Selection by effective hole mass among crystals of space group Cm

Among 15 crystals of space group Cm, one with an effective hole mass of 0.47 mₑ, within 0.04 mₑ, is sought. Candidates are calculated one at a time with PBEsol in VASP.

Earlier calculations provide the band gap of every candidate, listed below.

```
candidate       band gap (eV)
Al2Ga3AsP4               1.34
Mg6ZnCdO8                2.07
Sc5AlN6                  0.59
Al3InAsP3                1.39
AlGa2Cd3As3Se3           0.47
Be3CdTe4                 1.65
Tl2Ge2I3Br3              0.55
Mg5CdTe5Se               1.88
Al6SbAs5                 0.97
Zn3CdTe4                 0.96
Ga5Sb2AsP2               0.33
Al5InP6                  1.45
HfTiW2N4O4               0.94
CdHg3Pb2Te4Se2           0.54
Al3In3As4P2              0.88
```

For crystals of space group Cm, earlier results link a larger band gap mostly to a larger effective hole mass. The search uses this to choose candidates.

Starting with Zn3CdTe4 gives 0.17 mₑ. Too low, hence a larger band gap. Al2Ga3AsP4, at 1.34 eV, gives 0.26 mₑ. The result is too low, so Be3CdTe4 follows, with a larger band gap of 1.65 eV. It yields 0.35 mₑ. The last two results, joined by a straight line, reach the target at a band gap of about 2.06 eV. Of the remaining crystals, Mg6ZnCdO8 with 2.07 eV is closest. It gives 1.14 mₑ. By a straight line through the last two results, the target lies at a band gap of about 1.71 eV. Mg5CdTe5Se (1.88 eV) is nearest and yields 0.46 mₑ. The result is within the tolerance, and this crystal is the one sought.